# Data on CsCdF3 (cubic perovskite): mean nearest-neighbour distance versus shear strain between [001] and [110]

The search described below seeks the shear strain between [001] and [110] at which CsCdF3 (cubic perovskite) has a mean nearest-neighbour distance of 2.467 Å, within 0.001 Å, with every run done with PBE in VASP 6.6.1. Runs are available at 0, +1.2, +2.4 and +3.6 % and at no other settings, which means the setting in question can only be one of these.

The search begins at 0 %, where the result is 2.470 Å.

The first run sat at one end of the available settings, and its value came out too high. That left settings on one side only, so the search moved to +2.4 %, which gave 2.464 Å.

Drawing a straight line through the two most recent points puts the target at roughly +1.2 %, and the run at +1.2 %, the nearest available setting, yields 2.467 Å.

That is close enough to 2.467 Å to fall within the tolerance, and no further runs were needed.